# Finding the strain along [1-100] under uniaxial stress for a target volume per atom in WSeS (P-3m1)

The task is to find the strain along [1-100] under uniaxial stress that gives WSeS (P-3m1) a volume per atom of 17.72 Å³. The result may differ from the target by 0.02 Å³. Each run uses GFN1-xTB in tblite 0.8.0. The only settings that can be computed are -1.2, 0, +1.2 and +2.4 %.

The search starts at 0 %. The result is 17.86 Å³.

At this point the value is too high. The relevant fact is that stretching a crystal usually gives it more volume. This points to -1.2 % as the next setting. The run gives 17.71 Å³.

That meets the target of 17.72 Å³. No further runs are needed.